The question addressed is at which isotropic strain the energy above the undeformed crystal of CdS (wurtzite) reaches 13 meV/atom, within 1 meV/atom. This is answered by PBE calculations in the unnamed plane-wave code. The choice of setting is confined to -2.4, -1.8, -1.2 and -0.6 %, as runs cannot be performed anywhere else.

A first run was made at -0.6 %, giving 1 meV/atom.
Because the energy rises as the crystal is deformed further, a value that is too low indicates on which side the next setting should lie. The run is therefore made with -1.8 %. It gives 13 meV/atom.
The result lies within the tolerance of the target, and no further runs are made. In total, two runs were required.